**Searching among crystals of space group P4/mmm for a chosen maximum zone-centre phonon frequency without LO shift**

Which of 11 crystals of space group P4/mmm has a maximum zone-centre phonon frequency without LO shift of 241 cm⁻¹, to within 10 cm⁻¹? To find out, the maximum zone-centre phonon frequency without LO shift is calculated for one candidate at a time with PBEsol in VASP.

What we do know beforehand is the mean atomic mass of every candidate, as follows.

\begin{tabular}{lr}
\hline
candidate & mean atomic mass (u) \\
\hline
K2PtBr4 & 84.70 \\
LuGa2BiO6 & 61.94 \\
CoPdSn4 & 106.70 \\
Ti3Ru2Mo & 73.62 \\
TiAlRu2 & 69.25 \\
NiAg3 & 95.58 \\
NbMoSi4 & 50.20 \\
RbNaMgF4 & 29.82 \\
SrZrSeO2 & 57.96 \\
LiCdAu6 & 162.65 \\
Ti2NiMo & 62.59 \\
\hline
\end{tabular}

Previous results for crystals of space group P4/mmm suggest a useful rule: where the mean atomic mass is higher, the maximum zone-centre phonon frequency without LO shift is mostly lower. The search makes use of this. The first candidate is TiAlRu2, with a maximum zone-centre phonon frequency without LO shift of 367 cm⁻¹. Since the value is above the target, a crystal with a higher mean atomic mass comes next. NiAg3, whose mean atomic mass is 95.58 u, yields 222 cm⁻¹. Joining the last two results with a straight line gives a mean atomic mass of about 92.13 u for the target, and among the remaining crystals K2PtBr4 (84.70 u) lies nearest. Its result is 236 cm⁻¹. With that result, the search has found its crystal, after three runs.